**Finding the strain along [111] under uniaxial stress that gives Mg2Si (antifluorite) a target minimum direct gap**

This entry searches for the strain along [111] under uniaxial stress at which Mg2Si (antifluorite) has a minimum direct gap of 1.53 eV, within 0.01 eV. All runs use RPBE in VASP. Runs are available only at 0, +1, +2 and +3 %.

At 0 %, the first run gives 1.82 eV. The first run sat at an extreme setting and came out too high. That leaves settings on one side only. +2 % is next. It gives 1.65 eV. A straight line through the two latest runs meets the target at about +3.4 %. At +3 %, the nearest setting, the run gives 1.53 eV. This meets the target of 1.53 eV. No further runs.